The aim is to determine the biaxial strain in the (010) plane at which the volume per atom of ZrTiO4 (Cm) reaches 13.537 Å³ to within 0.040 Å³. The question is addressed through calculations with PET-MAD-S 1.6 in UPET. Runs were possible at -2.4, -1.2, 0, +1.2 and +2.4 % only, and the discussion below is confined to these settings.

At 0 %, the initial calculation yields a value of 13.375 Å³. At +2.4 %, the calculation gives 13.756 Å³. This setting was selected because the preceding value was too low and because stretching a crystal usually gives it more volume. Linear estimation from the two latest runs suggests a setting of about +1.0 %. The nearest available choice, +1.2 %, is calculated next and yields 13.564 Å³. The result agrees with the target of 13.537 Å³ to within the tolerance, so no further runs are required.